The task is to find the biaxial strain in the (100) plane at which Hf2SiSnO8 (I-4m2) has a minimum direct gap of 3.7 eV, to within 0.1 eV, using calculations with r2SCAN in the unnamed code. Keep in mind that runs are available only at 0, +1.5, +3 and +4.5 %, so the answer has to be one of these values.

Our first run is at +4.5 %, and it comes out at 3.5 eV. Run one took an extreme setting and fell short. Settings on one side are all that is left. Trying +3 % gives 3.7 eV. The result is within the accepted tolerance, so we can stop.